The question was at which strain along [001] under uniaxial stress the band gap of C (diamond) would come to 3.81 eV, with a tolerance of 0.04 eV. Calculations with PBEsol in Quantum ESPRESSO 7.5 were used to answer it. Runs could be carried out only at -3, -2, -1 and 0 %.

The search began with a run at 0 % and a result of 4.06 eV. The opening run sat at one end of the range of settings, and its result was too high. That left settings on one side only, and the run at -1 % that followed gave 3.79 eV.

That result was close enough to 3.81 eV, so the search stopped after two runs. Interpolation between the runs placed the exact value of 3.81 eV at about -0.93 %.